Which of 12 films with (110) faces that contain oxygen reaches a work function of 6.44 eV, within 0.20 eV? We answer this with PBE in the unnamed plane-wave code, calculating one candidate at a time. Earlier calculations give the mean nearest-neighbour distance of each candidate, listed below.

| candidate | crystal structure | film | mean nearest-neighbour distance (Å) |
|---|---|---|---|
| SrEuO2(110) | P4/mmm | 10.3 Å | 2.466 |
| SrZn2CdO4(110) | – | 9 Å, Sr at the surface | 2.175 |
| HfVO4(110) | I4_1md | 9.5 Å | 1.887 |
| ZnCdO2(110) | P4/mmm | 4.6 Å | 2.163 |
| HfO2(110) | P4_2/mnm | 3.5 Å | 2.056 |
| Hf3V3Se4O8(110) | – | 7 Å, Se at the surface | 2.045 |
| MnZn2CdO4(110) | – | 9 Å, Mn at the surface | 2.152 |
| IrO2(110) | rutile | 16.0 Å | 1.972 |
| Hf3V3S4O8(110) | – | 7 Å, S at the surface | 2.004 |
| Cu2P2O7(110) | C2/m | 15.6 Å | 1.613 |
| IrWO5(110) | Amm2 | 5.5 Å | 1.776 |
| TiTaO4(110) | I4_1md | 7.1 Å | 1.912 |

Earlier results for films with (110) faces that contain oxygen show that those with a larger mean nearest-neighbour distance mostly have a smaller work function. This guides the choice among the candidates. For Hf3V3Se4O8(110), the first candidate, the calculation yields 5.45 eV. Since the value is too low, we move to a smaller mean nearest-neighbour distance and calculate HfVO4(110) (1.887 Å), which yields 4.95 eV. Against the rule of thumb, HfVO4(110) lands further from the target. The mean nearest-neighbour distance alone does not decide the outcome. Since the value is too low, we move to a smaller mean nearest-neighbour distance and calculate Cu2P2O7(110) (1.613 Å), which yields 6.54 eV. The result falls within the tolerance of the target, so this crystal is the one sought, found after three runs.